At which pressure does the lattice parameter a of V2S5 (Cmmm) reach 4.5894 Å, within 0.0010 Å? This is answered by calculations with PBE in VASP 6.6.1. For this question, the available settings are 0, 0.5, 1 and 1.5 GPa only.

At 0 GPa, the starting point, the result is 4.6162 Å. The value so far is too high. Since pressure usually shortens the lattice parameters, the next setting is 0.5 GPa, which gives 4.6067 Å. A linear estimate gives about 1.41 GPa. The next run uses the nearest available setting, 1.5 GPa, and yields 4.5889 Å. Since this value is within the tolerance, no further run is needed. In total, the search took three runs.